Which value of the strain along [001] under uniaxial stress gives ScAlN2 (Cm) the required uniaxial stress

We want the strain along [001] under uniaxial stress that brings the uniaxial stress of ScAlN2 (Cm) to 0.94 GPa, with a tolerance of 0.20 GPa. To find it, we run calculations with PET-OMat-S in UPET at several settings. The available settings are limited to -3, -1.5, +1.5 and +3 %.

We start at +3 %. The result is 2.18 GPa. So far the result is too high. Here it helps that more stretching needs more tensile stress. Following that, we move to +1.5 %, which gives 0.91 GPa. This is within the tolerance, so the search ends here. To hit 0.94 GPa exactly, interpolation between the runs suggests a setting of about +1.54 %.